Runs with PET-MAD-S 1.6 in UPET are used to find the share of N replaced by C at which the transverse speed of sound of ZrHf5N6 (C2/m) equals 3.66 km/s within 0.02 km/s. Calculations are available only at the following settings: 33.3, 50, 83.3 and 100 %.

We start at 83.3 % and obtain 3.81 km/s. The result exceeds the target. A second run at 50 %, needed to find the direction, yields 3.67 km/s. With this value inside the tolerance, no further runs are needed.